We determine the biaxial strain in the (0001) plane at which the minimum direct gap of GaAlN2 (P3m1) reaches 2.65 eV, within 0.01 eV, using PBE calculations in Quantum ESPRESSO 7.5. Calculations are available only at -0.5, 0, +0.5 and +1 %.

Starting at +0.5 %, we obtain 2.68 eV.

With the value too high and only one point available, the direction is unclear. A second run at −0.5 % gives 2.74 eV.

From the last two runs, a linear estimate puts the target at about +1.00 %. The closest available setting is +1 %, which gives 2.65 eV.

The result meets the target of 2.65 eV within the tolerance, ending the search after three runs.